### Density of states near the Fermi level of Ti2Nb2MoN5 (Cm) as a function of biaxial strain in the (001) plane

The question is at which biaxial strain in the (001) plane the density of states near the Fermi level of Ti2Nb2MoN5 (Cm) comes to 0.502 states/eV per atom to within 0.004 states/eV per atom. It is answered by calculations with PBEsol in GPAW. The available settings are limited to 0, +1.2, +2.4 and +3.6 %, and each run uses one of these.

The first run is made at 0 % and gives 0.420 states/eV per atom.
Since the result at the extreme setting was already too low, the search continues on the one remaining side with +2.4 %, which gives 0.476 states/eV per atom.
Estimate (straight line through the last two runs): about +3.5 %. Next run at +3.6 %, nearest available. Result: 0.503 states/eV per atom.
This meets the target of 0.502 states/eV per atom within the tolerance, and the search stops here.